**A search through crystals that contain carbon for a wanted value of density**

The task is to find, among 15 crystals that contain carbon, one whose density is 4.56 g/cm³ to within 0.30 g/cm³. Each candidate is calculated in turn with r2SCAN in VASP 6.6.1. To guide the search, we use the mean atomic mass of each candidate, which is already available:

```
candidate         structure  mean atomic mass (u)
Hf4C3O                 R-3m                    96
Si8Ge3C5                 Cm                    31
MgScGaC2              P-4m2                    33
TiMo3CN3               P3m1                    49
SnC3                  P-4m2                    39
Na6Mn2AsPC2O14           Pm                    23
Si2Ge2SnC                Cm                    55
YC2                  I4/mmm                    38
HfSi7C8                  Pm                    29
Nb2V2CN3               P4mm                    43
Zr2Nb2CN3              R-3m                    53
GeC                     R3m                    42
TaNb4CN4               Amm2                    62
TaC             zinc blende                    96
Mo2SiC                 R-3m                    58
```

Earlier calculations on crystals that contain carbon show that the density mostly increases with the mean atomic mass. This rule, which we apply only to crystals that contain carbon, guides the choice.

1. A calculation for Si8Ge3C5 comes first and yields 3.81 g/cm³.
2. The value falls short, which points to a crystal with a higher mean atomic mass. For YC2 (mean atomic mass 38 u) the calculation yields 4.49 g/cm³.

We have found the crystal we were looking for, which ends the search.